Among 10 crystals that contain tellurium, the aim is to find one whose volume per atom is 43.9 Å³, within 0.5 Å³. Each candidate is calculated in turn with PW91 using VASP 6.6.1.

Already available for all candidates is the mean atomic mass, listed here:

```json
[
  {"candidate": "SrTe", "structure": "rock salt", "mean atomic mass (u)": 107.61},
  {"candidate": "SiTe2", "structure": "I-42d", "mean atomic mass (u)": 94.43},
  {"candidate": "MgCdTeS", "structure": "P3m1", "mean atomic mass (u)": 74.09},
  {"candidate": "CdTe", "structure": "zinc blende", "mean atomic mass (u)": 120.00},
  {"candidate": "MoTe2O9", "structure": "Cmmm", "mean atomic mass (u)": 41.26},
  {"candidate": "ZnTe", "structure": "wurtzite", "mean atomic mass (u)": 96.49},
  {"candidate": "BaTe", "structure": "rock salt", "mean atomic mass (u)": 132.47},
  {"candidate": "SiTeS", "structure": "I2_12_12_1", "mean atomic mass (u)": 62.58},
  {"candidate": "Sc2GeTe4", "structure": "I-4m2", "mean atomic mass (u)": 96.13},
  {"candidate": "Cd4Te2SeS", "structure": "P2/m", "mean atomic mass (u)": 101.98}
]
```

For crystals that contain tellurium, earlier results suggest that the volume per atom is mostly larger where the mean atomic mass is higher. The choice of candidates follows this trend. The first candidate is SiTe2, with a volume per atom of 35.3 Å³. That is too low, so a crystal with a higher mean atomic mass comes next: CdTe, whose mean atomic mass is 120.00 u. It gives 36.3 Å³. Since the value is too low, the search turns to a higher mean atomic mass, choosing BaTe (132.47 u). It gives 44.0 Å³. Since the value is within the tolerance, this crystal is the answer, and no further crystals need to be checked.